In this part we want to find the strain along [010] under uniaxial stress at which the volume per atom of FeCo2Ni (C2/m) reaches 11.198 Å³, within 0.008 Å³. To answer this we ran calculations with PBE in VASP 6.6.1. Our choice was restricted to the settings we could actually run, which were -1.5, 0, +1.5 and +3 %.

The first run, at +1.5 %, gives 11.150 Å³. So far the value is too low. We know that stretching a crystal usually gives it more volume, so the next step was +3 %, which gave 11.199 Å³. That lies within the tolerance of the target, so no more runs are needed.